Searching crystals of three elements for a target maximum zone-centre phonon frequency without LO shift

This memo tracks a search through 8 crystals of three elements for a maximum zone-centre phonon frequency without LO shift of 241.24 cm⁻¹, within 20.00 cm⁻¹. Each candidate is run separately with PET-MAD-S 1.6 in UPET 0.3.1.

For reference, the known values of mean atomic mass are:

| candidate | structure | mean atomic mass (u) |
|---|---|---|
| BaSn2P2 | I4/mmm | 87.34 |
| B2PN | P-4m2 | 16.65 |
| Ta3V7C6 | P-62m | 60.72 |
| LaTlHg2 | Heusler | 186.12 |
| Be2PbP2 | P-3m1 | 57.43 |
| Si4GeC | Cm | 32.83 |
| In8AsN7 | Cm | 68.22 |
| VWC2 | Pmm2 | 64.70 |

Earlier results for crystals of three elements show that a higher mean atomic mass mostly goes with a lower maximum zone-centre phonon frequency without LO shift. We use that to guide the choice.

We start with LaTlHg2. Its maximum zone-centre phonon frequency without LO shift is 101.83 cm⁻¹.

The result is below target, so a lower mean atomic mass is called for. BaSn2P2 has 87.34 u and comes out at 184.78 cm⁻¹.

A straight line through the last two results puts the target at a mean atomic mass of about 20.11 u. Of the crystals left, B2PN comes nearest, at 16.65 u, and it gives 932.44 cm⁻¹.

A linear estimate from the last two points lands at about 82.00 u for mean atomic mass. The closest remaining candidate is In8AsN7 (68.22 u), which gives 578.04 cm⁻¹.

No hit this time. With a target of 241.24 cm⁻¹ and the rule we searched by, the mean atomic mass we need lies between 68.22 u and 87.34 u, and none of the untried candidates falls inside it. This is after four runs. The closest value on record is BaSn2P2's, 184.78 cm⁻¹.